### Reaching a chosen density in Ta2NbRu3 (P4/mmm) by adjusting biaxial strain in the (001) plane

We want to find the biaxial strain in the (001) plane at which Ta2NbRu3 (P4/mmm) attains a density of 13.57 g/cm³, to within 0.02 g/cm³. This is done with a series of calculations using PET-OMAD-S in UPET 0.3.1. For this question we are restricted to runs at -3, -2, -1 and 0 %.

We begin at 0 %, where the calculation yields 13.48 g/cm³. The result up to this point is too low. It is known that stretching a crystal usually lowers its density, so the setting has to be shifted accordingly, and with -2 % the calculation gives 13.69 g/cm³. From the last two points, a straight line hits the target at about -0.9 %. Running at -1 %, as close as the settings allow, yields 13.57 g/cm³. This meets the target of 13.57 g/cm³ within the tolerance, and so the search is finished.

For reference, every run discussed so far is collected in the following table, in the order in which it was carried out.

```
strain (%)  density (g/cm³)
0                     13.48
-2                    13.69
-1                    13.57
```